The aim is a mean nearest-neighbour distance of 2.5658 Å (tolerance 0.0060 Å) for Cd2TeSe (P3m1), to be reached by varying the pressure. Calculations use PET-OMAD-S in UPET. No setting other than 0, 2, 4 and 8 GPa can be sampled.

We start at 0 GPa and obtain 2.6809 Å. The value obtained so far is too high. It is known that pressure usually brings the atoms closer together, so the search moves to 2 GPa and obtains 2.6457 Å.

The last two results, joined by a straight line, meet the target at roughly 6.5 GPa. At 8 GPa, the nearest setting, the calculation yields 2.5692 Å. The search is complete after three runs, since this value matches the target within the tolerance.

The runs, in the order carried out, are collected in the following table.

| pressure (GPa) | mean nearest-neighbour distance (Å) |
|---|---|
| 0 | 2.6809 |
| 2 | 2.6457 |
| 8 | 2.5692 |